At which biaxial strain in the (001) plane does Al3In3Sb5As (Pmm2) reach a density of 4.867 g/cm³, to within 0.007 g/cm³? This is settled by r2SCAN calculations run in the unnamed code. Available settings for the runs: -1, 0, +1 and +2 %, and no others.

Run 1, at 0 %, comes out at 4.954 g/cm³. Current result is too high, and stretching a crystal usually lowers its density. That points to +1 %, which comes out at 4.907 g/cm³. A straight line through the last two runs reaches the target near +1.9 %. The nearest available setting is +2 %, which gives 4.863 g/cm³. That is within tolerance, so the search stops here.